TaNbCN (P3m1): adjusting thickness of a film with (11-20) faces to reach a given mean nearest-neighbour distance

At what thickness of a film with (11-20) faces does the mean nearest-neighbour distance of TaNbCN (P3m1) reach 2.1348 Å, within 0.0020 Å? We answer this with PBEsol calculations in VASP. We can carry out calculations at 4.5, 6, 7.4 and 8.9 Å, and at no other settings.

The run at 7.4 Å comes out at 2.1252 Å. The value is below the target. With only one point the direction is unclear, so a second run at 6 Å was made, giving 2.0968 Å. This went in the wrong direction. Turning to the other side, the run at 8.9 Å gives 2.1335 Å. That falls within the tolerance, which ends the search after three runs.

The table below summarises each run in turn, in the order carried out.

\begin{tabular}{lr}
\hline
thickness (Å) & mean nearest-neighbour distance (Å) \\
\hline
7.4 & 2.1252 \\
6 & 2.0968 \\
8.9 & 2.1335 \\
\hline
\end{tabular}